# Selecting from crystals of space group Amm2 on the basis of net spin moment per atom

Among 14 crystals of space group Amm2, the aim is to find one with a net spin moment per atom of 1.178 μB, within 0.060 μB, by calculating the net spin moment per atom with PBEsol in Quantum ESPRESSO 7.5 for one candidate after another. The table below summarises the density of states near the Fermi level of the candidates, known from earlier calculations.

```
candidate   DOS within 0.2 eV of the Fermi level (states/eV per atom)
Fe3Co5                                                           1.08
Co5IrW2                                                          0.73
Mn2CrNi3P3                                                       0.71
Co3Rh3W2                                                         0.63
Cr3Fe3Sn2                                                        0.82
VWO5                                                             0.38
VPb2SbO6                                                         0.29
Fe3CoCuPd                                                        0.66
Hf2VRu3Si3                                                       0.64
Mn3Ni2AgP3                                                       0.64
VMnAl2B2                                                         0.43
MnFeNi3Pd3                                                       0.67
Fe3Ni2Re3                                                        0.90
Mn3Ga2Fe3                                                        0.93
```

Earlier results for crystals of space group Amm2 show that those with a higher density of states near the Fermi level mostly have a larger net spin moment per atom, which guides the choice among these candidates.

To begin with, Mn2CrNi3P3 is calculated and yields 0.749 μB.

The value falls short, so the choice falls on a higher density of states near the Fermi level: Fe3Ni2Re3 (0.90 states/eV per atom) yields 0.443 μB.

The result for Fe3Ni2Re3 went the wrong way, which shows that the density of states near the Fermi level is not the only thing that counts. The search continues from here. Since the result is too low, the next candidate has a higher density of states near the Fermi level. This is Fe3Co5, at 1.08 states/eV per atom, and it gives 1.918 μB.

By a linear estimate from the last two results, the target corresponds to a density of states near the Fermi level of about 0.99 states/eV per atom. The closest remaining candidate, Mn3Ga2Fe3 at 0.93 states/eV per atom, gives 1.190 μB.

Since this is within the tolerance of the target value, this crystal is the one that was looked for, found after four runs.